### SiSn6O8 (P6_3mc): reaching a target transverse strain by varying the strain along [0001] under uniaxial stress

The aim is a transverse strain of −0.08 % for SiSn6O8 (P6_3mc), within 0.02 %, by changing the strain along [0001] under uniaxial stress. Each setting was calculated with PBE, using Quantum ESPRESSO. One thing to be aware of is that the setting cannot be varied freely. Runs are possible at -1, -0.5, +0.5 and +1 % and at no other values.

A first run at +1 % gives −0.18 %. The current result is too low, and a crystal that is stretched in one direction usually shrinks across it. Putting those two together, the next setting to try was −0.5 %. It gave 0.12 %. Drawing a straight line through the last two results puts the target at roughly +0.50 %. The closest setting I could use is +0.5 %, and it gives −0.09 %. This is close enough to the target of −0.08 %, and the search ends after three runs.

So you can follow the steps, I have put all the runs in a table in the order they were made.

| strain (%) | transverse strain (%) |
|---|---|
| 1 | −0.18 |
| −0.5 | 0.12 |
| 0.5 | −0.09 |